Finding the strain along [001] under uniaxial stress at which AlCu (P-1) reaches a target transverse strain

At what strain along [001] under uniaxial stress does AlCu (P-1) reach a transverse strain of 0.539 %, within 0.060 %? Calculations with EAM in LAMMPS can answer that, as follows. Only the following settings can be run: -2, -1, +1 and +2 %.

At +2 % the result is -0.594 %.

So far the result is too low, and because a crystal that is stretched in one direction usually shrinks across it, the search moves to +1 %. That run gives -0.307 %.

Fitting a straight line to the last two runs gives roughly -1.9 %. Taking the nearest available setting, -2 %, the result is 0.539 %.

That is within tolerance of the target, so the search stops here.